Finding a crystal with a target density among crystals that contain scandium

Which of 9 crystals that contain scandium has a density of 4.3 g/cm³, within 0.1 g/cm³? We calculate the density one candidate at a time with PBEsol in VASP.

The mean atomic masses of the candidates, known in advance, are:

| candidate | structure | mean atomic mass (u) |
|---|---|---|
| ScNO4 | I4_1/amd | 20 |
| ScAl2In3N6 | P2/m | 44 |
| La2ScGaO6 | P4/mmm | 49 |
| ScAl2Rh | P4/mmm | 50 |
| Sc5VN6 | P-3m1 | 30 |
| LuScPCl | R3m | 72 |
| Sc3Zr2N3O4 | Immm | 35 |
| Sc2ZrPbO6 | I-42m | 48 |
| ScN | WC type | 29 |

Candidates are chosen using a trend seen in earlier results for crystals that contain scandium. Those with a higher mean atomic mass mostly show a higher density.

The first result, for LuScPCl, is 6.0 g/cm³. The result exceeds the target. We move to a lower mean atomic mass and take La2ScGaO6 (49 u), which yields 6.6 g/cm³. With La2ScGaO6, the result moved away from the target despite its mean atomic mass. The mean atomic mass is therefore not all that counts, and we continue. Since the value is above the target, we turn to ScNO4, with a lower mean atomic mass of 20 u. It returns 3.6 g/cm³. The straight line through the last two results reaches the target at a mean atomic mass of about 27 u. Next is ScN, whose mean atomic mass of 29 u is nearest, and the result is 4.3 g/cm³. That meets the target of 4.3 g/cm³ within the tolerance. The search ends here, after four runs.